Identifying a crystal with a specified lattice parameter a among crystals of space group P-31m

Which of 8 crystals of space group P-31m has a lattice parameter a of 5.36 Å, to within 0.06 Å? To answer this, candidates are calculated one after another with SevenNet-l3i5+D3(BJ), using SevenNet 0.13.0. The known values of mean atomic mass for the candidates are collected in the table below.

```
candidate,mean atomic mass (u)
InSiTe3,105.1
HgAs2O6,49.6
Li2ZrF6,24.3
Pt2SnS6,77.9
ZrHf2Se6,102.4
HgSb2O6,60.0
Li2HfF6,34.0
CdAs2O6,39.8
```

The choice among the candidates draws on earlier results for crystals of space group P-31m, in which those with a higher mean atomic mass mostly also have a larger lattice parameter a. The search started from Pt2SnS6, for which the calculated lattice parameter a is 6.15 Å. The result lies above the target. Accordingly, CdAs2O6 was selected, whose mean atomic mass of 39.8 u is lower. Its calculation yielded 4.90 Å. A linear estimate from the last two results suggests a mean atomic mass of roughly 53.8 u. The closest remaining candidate is HgAs2O6, with 49.6 u, whose calculation yielded 4.93 Å. The result lies below the target. Accordingly, HgSb2O6 was selected, whose mean atomic mass of 60.0 u is higher. Its calculation yielded 5.34 Å. As this agrees with the target of 5.36 Å, the crystal in question is the one sought, found after four runs.